# Search over biaxial strain in the (100) plane for the target maximum atomic spin moment of Co2CuRu (Cm)

The goal is the biaxial strain in the (100) plane that brings the maximum atomic spin moment of Co2CuRu (Cm) to 1.549 μB, with a tolerance of 0.006 μB. The runs use PBEsol in VASP. Before these calculations, we relax all crystal structures with PBE. We can run calculations only at -3, -1.5, 0, +1.5 and +3 %.

Starting at -1.5 %, the calculation gives 1.587 μB. This is too high, and one run does not show which way to move, so the second run goes to 0 %. It gives 1.620 μB.

A straight line through the two latest results meets the target near -3.2 %, so the next run uses -3 % and returns 1.552 μB. After three runs, the setting -3 % gives 1.552 μB and so meets the target.